# Pressure required for a target minimum direct gap in Mg2SnO4 (spinel)

We want to find the pressure that brings the minimum direct gap of Mg2SnO4 (spinel) to 2.57 eV, within 0.02 eV. The minimum direct gap is calculated with LDA, using CP2K 2026.2. Runs are possible at 0, 2.5, 5 and 10 GPa and at no other setting.

A first run at 5 GPa gives 2.62 eV. The value is too high, and a single run does not indicate the direction. A second run at 10 GPa therefore follows, and it gives 2.78 eV.

A linear estimate from the last two runs puts the target at about 3.4 GPa. We run the nearest available setting, 2.5 GPa, and get 2.54 eV. Since 2.5 GPa and 5 GPa are adjacent settings and their results enclose 2.57 eV without meeting the tolerance, no setting satisfies the search. The nearest result, 2.54 eV, belongs to 2.5 GPa. Linear interpolation between the two results suggests about 3.4 GPa for 2.57 eV.

All of the runs described above appear in the table below, listed in order of execution.

| pressure (GPa) | minimum direct gap (eV) |
|---|---|
| 5 | 2.62 |
| 10 | 2.78 |
| 2.5 | 2.54 |